One of 12 crystals that contain ruthenium is to be found whose volume per atom is 11.600 Å³, to within 0.100 Å³. PBEsol calculations in VASP treat one candidate at a time.

The mean atomic mass of each candidate is already known:

```
candidate            mean atomic mass (u)
TiCo3Ru3Mo (P-4m2)                   78.0
CoRuMo2 (P3m1)                       88.0
CuRuBC (Amm2)                        46.9
Al5Ni2CuRu2 (P2/m)                   51.8
AlNiRhRu (F-43m)                     72.4
Ni7PdPtRu3 (Pmmm)                    84.6
Ru3WGe4 (R3)                         97.2
Pd5Ru2Si2Ge2 (P3m1)                  85.1
ScRu2BiO6 (P4/mmm)                   55.2
NiCuRu (P3m1)                        74.4
NiRu3 (Cu3Au type)                   90.5
PtRu7 (P-6m2)                       112.8
```

In earlier results for crystals that contain ruthenium, mean atomic masses and volumes per atom mostly rise together. A higher mean atomic mass thus suggests a larger volume per atom.

1. First candidate: AlNiRhRu, with 12.612 Å³.
2. The value exceeds the target, so the choice moves to a lower mean atomic mass. Al5Ni2CuRu2 (51.8 u) gives 12.572 Å³.
3. To lower the result, the next crystal has a lower mean atomic mass: CuRuBC, 46.9 u, giving 8.982 Å³.

All three runs are done, and none gives the wanted crystal. By the search rule and the results, its mean atomic mass should be between 46.9 u and 51.8 u, but no untried candidate falls there. The closest result was 12.572 Å³, for Al5Ni2CuRu2.